Calculations at the GFN1-xTB level in tblite 0.8.0 were used to locate the biaxial strain in the (001) plane at which C (diamond) attains a strain normal to the plane of -1.0 %, to within 0.1 %. Runs can be carried out only at -2, -1, +1 and +2 %, with no intermediate settings.

At -1 %, the initial run returns 0.5 %. It is known that a crystal that is stretched in a plane usually gets thinner across it. As the value reached so far is too high, the search moves to the side this points to, where +2 % gives -1.0 %. With this result inside the tolerance, the search stops, having taken two runs in total.